A target formation energy among crystals that contain cadmium

The search covers 10 crystals that contain cadmium, looking for a formation energy of −1.8240 eV/atom give or take 0.0600 eV/atom. Each candidate is calculated in turn, with PBEsol in VASP.

The table lists the mean atomic mass of each candidate, which is already known.

```json
[
  {"candidate": "Zn2CdO3", "structure": "C2", "mean atomic mass (u)": 48.5},
  {"candidate": "Mg3Cd3Se2S4", "structure": "Cm", "mean atomic mass (u)": 58.0},
  {"candidate": "Cd10Hg2Te10SeS", "structure": "P1", "mean atomic mass (u)": 121.3},
  {"candidate": "Li2CdGeO4", "structure": "Pmn2_1", "mean atomic mass (u)": 32.9},
  {"candidate": "ZnCdGeO3", "structure": "P3m1", "mean atomic mass (u)": 49.7},
  {"candidate": "CdPb2", "structure": "I4/mmm", "mean atomic mass (u)": 175.6},
  {"candidate": "TiCdP2", "structure": "R3m", "mean atomic mass (u)": 55.6},
  {"candidate": "Zn3CdSeS3", "structure": "R3m", "mean atomic mass (u)": 60.5},
  {"candidate": "Mg2Cd3Co3O8", "structure": "Pm", "mean atomic mass (u)": 43.2},
  {"candidate": "NaLiCdSiO4", "structure": "Pmm2", "mean atomic mass (u)": 29.3}
]
```

Earlier results for crystals that contain cadmium show that those with a higher mean atomic mass mostly have a higher formation energy. This guides the choice here, though the rule is drawn from crystals that contain cadmium only. For Mg2Cd3Co3O8, the first candidate, the formation energy is −1.2457 eV/atom. Too high. The next candidate should have a lower mean atomic mass, so NaLiCdSiO4 (29.3 u) is tried. It gives −1.8232 eV/atom. The crystal matches the target of −1.8240 eV/atom, so no further crystals need checking.